The aim is to find, among 12 crystals of space group I-4, a crystal whose band gap is 0.37 eV to within 0.09 eV. Each candidate is calculated in turn with PBEsol+D3(BJ) using GPAW. The geometries used here come from an earlier relaxation with r2SCAN. For all candidates the mean atomic mass is known in advance, as shown in the following table.

```
candidate,mean atomic mass (u)
AgPbBO4,55.70
AlInCu2Te4,97.41
InAg2BSe4,82.16
ZnCdSnPbAs4,100.42
GaCuHg2Se4,106.29
AgGeBO4,36.47
BeCd4Se5,85.35
Cu2ZnSnSe4,78.38
GaCuHg2Te4,130.61
MgZn4S5,44.61
BaCaGe2H4O8,28.42
In2CdSe4,93.99
```

For crystals of space group I-4, earlier results show that the band gap is mostly smaller where the mean atomic mass is higher, so the search follows that trend. The search begins with MgZn4S5, for which the band gap is 2.25 eV. Being too high, this calls for a candidate with a mean atomic mass that is higher. BeCd4Se5, at 85.35 u, gives 0.89 eV. From a straight line through the last two points, the target should lie at a mean atomic mass of around 100.93 u. ZnCdSnPbAs4, at 100.42 u, is the closest of those left and gives 0.00 eV. A linear estimate from the last two results points to a mean atomic mass of roughly 94.15 u. The nearest remaining crystal is In2CdSe4 (93.99 u), and its result is 0.92 eV. A straight line through the last two results puts the target at a mean atomic mass of about 97.83 u. Of the remaining candidates, AlInCu2Te4 comes closest at 97.41 u, and it gives 0.46 eV. This is the crystal we were looking for, so the search stops here.